The task is to find the thickness of a film with (010) faces at which FeCo (Cmmm) has a surface energy of 2.636 J/m², allowing a deviation of 0.003 J/m². To do so, we perform calculations with PBEsol in GPAW. The available settings are limited to 4, 8, 12 and 16 Å, and the answer must be sought among these.

The first run, at 16 Å, gives 2.646 J/m². Since the first run sat at the edge of the available settings and its value was too high, the remaining settings all lie on one side. Of these, 12 Å is tried next and gives 2.644 J/m². Since the last step brought us closer without reaching the target, we continue in the same direction to 8 Å. The result is 2.637 J/m². The value agrees with the target of 2.636 J/m² within the tolerance, which concludes the search after three runs.